### Minimum direct gap of Li2PdP2O7 (Imma) as a function of strain along [100] under uniaxial stress

At what strain along [100] under uniaxial stress is the minimum direct gap of Li2PdP2O7 (Imma) equal to 0.984 eV, within 0.005 eV? PBE calculations in Quantum ESPRESSO give the answer. Runs are possible only at the following settings: 0, +0.75, +1.5 and +2.25 %.

A run at 0 % yields 0.951 eV. Starting at the extreme setting left a value that is too low. Every remaining setting lies on one side. The next run uses +1.5 % and gives 1.021 eV. The last two results, joined by a straight line, hit the target at about +0.71 %. A run at +0.75 %, the nearest setting, gives 0.986 eV. That result is close enough to 0.984 eV. The search stops after three runs.

Below are the runs in sequence, as described above.

```
strain (%),minimum direct gap (eV)
0,0.951
1.5,1.021
0.75,0.986
```